Search over pressure for a prescribed mean nearest-neighbour distance of Rh (fcc)

This section describes a search for the pressure that brings the mean nearest-neighbour distance of Rh (fcc) to 2.648 Å, within 0.004 Å. All runs use GFN1-xTB in tblite. Calculations are available only at the following settings: 0, 5, 10, 15 and 20 GPa.

The search begins at 0 GPa, where the result is 2.720 Å. With the value too high, the relation that pressure usually brings the atoms closer together determines the side on which to continue. The run at 10 GPa returns 2.679 Å. Since the previous step moved toward the target without reaching it, the setting is advanced to 15 GPa, where the result is 2.662 Å. Fitting a straight line to the two most recent runs gives an estimate of about 19.1 GPa. The nearest setting that can be used is 20 GPa, where the result is 2.647 Å. The deviation from 2.648 Å is within the tolerance. The search is therefore complete after four runs.